## Finding the biaxial strain in the (010) plane that gives Na2CaSnO4 (C2/m) the density I want

Which biaxial strain in the (010) plane brings the density of Na2CaSnO4 (C2/m) to 4.475 g/cm³, within 0.010 g/cm³, can be answered with PBEsol calculations in VASP 6.6.1, and that is what was done here. Keep in mind that the available settings are limited to -1.6, -0.8, 0, +0.8 and +1.6 %.

At 0 %, the first result is 4.365 g/cm³. Because stretching a crystal usually lowers its density, a result that is too low points toward -1.6 %. Running that setting gives 4.478 g/cm³. The result is within the tolerance, which ends the search after two runs.